Calculations with LDA in SIESTA locate the biaxial strain in the (001) plane at which the density of NaInO (P4/mmm) comes to 5.491 g/cm³, accepting a deviation of 0.020 g/cm³. We compute this quantity only at -2.4, -1.2, 0, +1.2 and +2.4 %.

The first run, at 0 %, gives 5.380 g/cm³. With the current value too low, we turn to -2.4 %, because stretching a crystal usually lowers its density. This run yields 5.625 g/cm³.

From a linear estimate, the target lies at about -1.1 %. The nearest setting we can use is -1.2 %, and it yields 5.501 g/cm³. The result meets the tolerance, and no further runs are needed.